We seek the biaxial strain in the (0001) plane at which Sc5Al2N7 (R-3m) has a mean nearest-neighbour distance of 2.2022 Å, within 0.0009 Å. The calculations use PET-OMat-S in UPET 0.3.1. The available settings are 0, +0.5, +1 and +1.5 %. No others can be used.

First run: at 0 %, the value is 2.1900 Å. The value so far is too low. We know that stretching a crystal usually moves its atoms apart. The next setting is therefore +1 %. It gives 2.2025 Å. This is close enough. The search is complete after two runs. Interpolated between runs, the exact target of 2.2022 Å lies near +0.976 %.